This search goes through 11 crystals of space group C2/m to find one whose mean nearest-neighbour distance is 2.7003 Å, within 0.0200 Å. Candidates are run one at a time with LDA in SIESTA.

Each candidate's mean atomic mass is known in advance. The values are:

| candidate | mean atomic mass (u) |
|---|---|
| ZrHf3N4 | 85.3 |
| TaWC2 | 97.2 |
| Zr5TiN6 | 49.0 |
| TiO | 31.9 |
| NbW4 | 165.7 |
| GeSnBi4Te8 | 146.3 |
| Sc2AlN3 | 26.5 |
| TaSnSe2S2 | 87.0 |
| Na3Li3Br2Cl4 | 32.6 |
| Ni3Sn4 | 93.0 |
| Ti5Nb2N7 | 37.4 |

In earlier results for crystals of space group C2/m, the mean nearest-neighbour distance has mostly been larger where the mean atomic mass is higher, so the mean atomic mass serves as a guide for picking candidates. For the first candidate, TaSnSe2S2, the calculation gives 2.5372 Å. The target lies above this result, so the search continues with TaWC2, which has a higher mean atomic mass of 97.2 u. It yields 2.1450 Å. Against the rule of thumb, TaWC2 takes us further from the target. Clearly other factors matter besides the mean atomic mass, so the search continues. Since the value is too low, we pick NbW4, whose mean atomic mass is higher at 165.7 u. The calculation gives 2.7103 Å. This crystal therefore meets the target of 2.7003 Å, and the search is complete after three runs.